K3TaNb2O9 (Amm2): setting the lattice parameter a by share of K replaced by Na

This brief seeks the share of K replaced by Na that brings the lattice parameter a of K3TaNb2O9 (Amm2) to 3.976 Å within 0.003 Å, using MACE-MPA-0+D3(BJ) in MACE 0.3.16. Only the following settings can be calculated: 0, 33.3, 66.7 and 100 %.

A first run at 33.3 % yields 3.991 Å. This lies above the target, and one point gives no direction. A second run at 66.7 % returns 3.975 Å.

The result is close enough to the target, and no further runs are needed. By interpolation between the runs, the setting for exactly 3.976 Å is about 64.6 %.